Search over pressure for a target lattice parameter c in Re3B (Cmcm)

At which pressure does the lattice parameter c of Re3B (Cmcm) come to 7.283 Å, within 0.003 Å? PBE calculations in the unnamed code were used to find out. Runs were restricted to 0, 3, 6 and 9 GPa.

At 0 GPa, the initial run yielded 7.344 Å. The last result was too high. The next setting, 3 GPa, was chosen on the side indicated by the fact that pressure usually shortens the lattice parameters. It gave 7.322 Å. A linear estimate from the last two results put the target at about 8.3 GPa. The run was made at 9 GPa, the closest setting, and gave 7.282 Å. This satisfied the target value, 7.283 Å, within the tolerance. The search was stopped after three runs.